### Finding the biaxial strain in the (001) plane that gives Zn2TeS (P-4m2) its wanted elastic constant C33

The aim is to find the biaxial strain in the (001) plane at which Zn2TeS (P-4m2) attains an elastic constant C33 of 76.4 GPa, to within 1.0 GPa. Calculations with PBEsol in Quantum ESPRESSO provide the answer. Runs are available at -1.5, 0, +1.5 and +3 % and at no other settings.

The first run, at 0 %, gives 84.3 GPa. The value lies above the target. One run alone does not reveal the direction, so we try +1.5 % next and obtain 76.7 GPa. This meets the target of 76.4 GPa within the tolerance, so no further runs are needed.